At which pressure does the lattice parameter c of NiCu4Ag2 (I4mm) reach 23.072 Å, within 0.040 Å? To answer this, we ran PBEsol calculations in VASP. The available runs cover 0, 4, 8, 12 and 16 GPa, and nothing in between or beyond.

At 16 GPa, the first result is 22.428 Å. The value so far is too low. Since pressure usually shortens the lattice parameters, the next setting to try is 8 GPa, which gives 22.883 Å. From the last two runs, a linear estimate gives roughly 4.7 GPa. The next run is at 4 GPa, the nearest available, and gives 23.081 Å. That result is within the tolerance, which ends the search.